## Matching a required electron affinity within a set of films with (110) faces

The task was to find which of 9 films with (110) faces has an electron affinity of 4.661 eV, within 0.060 eV. The electron affinity was calculated for one candidate at a time with r2SCAN in GPAW 26.7.0.

Previously calculated band gaps of the candidates are listed below.

| candidate | crystal structure | film | band gap (eV) |
|---|---|---|---|
| SnPbTe2(110) | P4/mmm | 12.7 Å | 0.83 |
| AgInTe2(110) | I-42d | 4.5 Å | 1.98 |
| MgGeP2(110) | I-42d | 6.1 Å | 0.78 |
| CdO(110) | zinc blende | 10.8 Å | 0.64 |
| Si3Ge(110) | Pmma | 6.9 Å, H-capped | 2.09 |
| MgSiAs2(110) | I-42d | 6.3 Å | 0.61 |
| Si2N2O(110) | Cmc2_1 | 4.7 Å | 4.02 |
| HgSe(110) | zinc blende | 10.9 Å | 0.59 |
| GaCuS2(110) | I-42d | 11.3 Å | 1.65 |

Previous results for films with (110) faces had shown that a larger band gap was mostly accompanied by a smaller electron affinity, and the next pick was based on this. Run one was done for Si2N2O(110) and gave 2.969 eV. To bring the value up, a smaller band gap was needed. GaCuS2(110), at 1.65 eV, was calculated and returned 3.875 eV. The value was below the target. MgSiAs2(110) followed, with a smaller band gap of 0.61 eV, and yielded 4.643 eV. The requirement was met, and no further crystals were examined.